10 films that contain oxygen. Looking for an electron affinity of 2.674 eV (within 0.100 eV). One calculation per candidate, PBEsol in VASP 6.6.1. The table lists the band gap for each candidate. These values come from earlier calculations.

```
candidate        crystal structure                   film  band gap (eV)
Al2In2S5O(100)                  C2                  4.5 Å          0.712
HfMoN2O2(001)                 C2/m                 13.0 Å          1.311
Cu4SO(110)                   P-43m                  6.4 Å          0.611
GaAuO3(010)                     Cc                  6.3 Å          1.517
CaV2O6(110)                   C2/m                 13.7 Å          2.556
YCuSO(11-20)                   R3m                  7.6 Å          1.669
Ge2N2O(010)                     Cc                  8.1 Å          1.792
Sc2BiSBrO3(101)                  –  7 Å, S at the surface          2.905
LaLuO3(11-20)                 P3m1                  3.7 Å          2.922
Na2O(111)             antifluorite                 12.8 Å          1.650
```

We pick using a trend seen before in films that contain oxygen. Those with a larger band gap mostly have a smaller electron affinity. The trend is not assumed beyond films that contain oxygen.

Run 1 is HfMoN2O2(001). Its electron affinity comes out at 5.743 eV. Over target, so larger band gap next. Candidate LaLuO3(11-20), band gap 2.922 eV. Result: 1.619 eV. From the last two results, a straight line points to a band gap of about 2.510 eV. Ran CaV2O6(110) (2.556 eV): 4.807 eV. Linear estimate for band gap: 2.801 eV. Sc2BiSBrO3(101) is closest among those left, with 2.905 eV. Value 3.619 eV. End of search. Going by the results and the rule used, the band gap we want is between 2.905 eV and 2.922 eV. No candidate left to try is in that window. Nearest so far: Sc2BiSBrO3(101) (3.619 eV).